Here we search for one setting. What pressure brings the mean nearest-neighbour distance of CdSiAs2 (P3m1) to 2.3789 Å? We accept any result within 0.0010 Å. The runs use GPAW 26.7.0 with LDA. The answer must come from the settings we can actually run. Those are 0, 1, 2 and 3 GPa, and only those.

Our starting point is 2 GPa. There the value is 2.3695 Å. Physics tells us that pressure usually brings the atoms closer together. The value is too low, so we step to 0 GPa. The result is 2.3892 Å. Fit a straight line to the last two points. The target falls at roughly 1.0 GPa. So we run at 1 GPa, the nearest setting. We get 2.3790 Å. This is within the tolerance, and the search ends. In total we made three runs.

Below, each run appears once, in the order in which it was made.

```
pressure (GPa)	mean nearest-neighbour distance (Å)
2	2.3695
0	2.3892
1	2.3790
```